### Searching crystals of space group P3m1 for a chosen maximum zone-centre phonon frequency without LO shift

We look for a crystal among 15 crystals of space group P3m1 whose maximum zone-centre phonon frequency without LO shift is 360 cm⁻¹, within 30 cm⁻¹. The maximum zone-centre phonon frequency without LO shift is calculated with SevenNet-l3i5, using SevenNet 0.13.0, for one candidate after the other. For each candidate we already have the mean nearest-neighbour distance from previous calculations:

| candidate | mean nearest-neighbour distance (Å) |
|---|---|
| CaZnCdO3 | 2.11 |
| Cu3Se2S | 2.33 |
| YAgSO | 2.24 |
| Al3NiRh | 2.50 |
| AuPdSnSb | 2.79 |
| Ti2TaMoCN3 | 2.18 |
| AlCoCuIr | 2.54 |
| Mg4Hg2TeSe5 | 2.65 |
| Zr2HfCN2 | 2.28 |
| Ti2NbAs2C | 2.39 |
| TiRuCN | 2.06 |
| Si7GeC8 | 1.90 |
| Si5GeSnC5 | 1.95 |
| Al2InAsP2 | 2.45 |
| InB3N4 | 1.62 |

We can narrow the search with a trend seen in earlier results for crystals of space group P3m1: those with a larger mean nearest-neighbour distance mostly have a lower maximum zone-centre phonon frequency without LO shift. We begin with Zr2HfCN2. Its maximum zone-centre phonon frequency without LO shift comes out as 571 cm⁻¹. Since the result is above the target, we look for a larger mean nearest-neighbour distance. Al3NiRh, at 2.50 Å, gives 344 cm⁻¹. The search ends here, as this crystal matches what we were looking for.